I am looking for a crystal among 8 crystals of space group P3m1 whose Fermi velocity is 8.281 ×10⁵ m/s, within 0.100 ×10⁵ m/s. Each candidate is calculated in turn with r2SCAN in the unnamed code. All structures had first been relaxed using PBE. The mean atomic mass of each candidate is already known and is listed below.

| candidate | mean atomic mass (u) |
|---|---|
| GaCuO2 | 41 |
| InCuO2 | 53 |
| FeCuTeO | 66 |
| PtTeSe | 134 |
| FeCuSeO | 54 |
| FeCoNi | 58 |
| CuAuSnBi | 147 |
| CoNiPt | 104 |

Earlier results for crystals of space group P3m1 show that those with a higher mean atomic mass mostly have a higher Fermi velocity. This guides the choice of the next candidate. I start with CoNiPt, which gives 3.696 ×10⁵ m/s. Below target. The next choice is CuAuSnBi, with a higher mean atomic mass of 147 u, giving 8.253 ×10⁵ m/s. So this is the crystal that fits the target of 8.281 ×10⁵ m/s. The search ends after two runs.